Which share of Zr replaced by Ti gives ZrH2 (I4/mmm) the wanted elastic constant C13

For ZrH2 (I4/mmm), we look for the share of Zr replaced by Ti at which the elastic constant C13 equals 117.31 GPa to within 0.30 GPa. Each run uses PBEsol in VASP 6.6.1. Only the settings 0, 25, 75 and 100 % can be computed, and the search is restricted to them.

The search begins at 0 %, which gives 116.24 GPa. Run one was made at the edge of the available settings. Its value was too low, which leaves settings on one side only. Setting 75 % comes next and gives 122.08 GPa. A straight line through the last two runs reaches the target at about 14 %. The nearest available setting is 25 %, which gives 117.11 GPa. The result is close enough to 117.31 GPa, and no further runs are needed.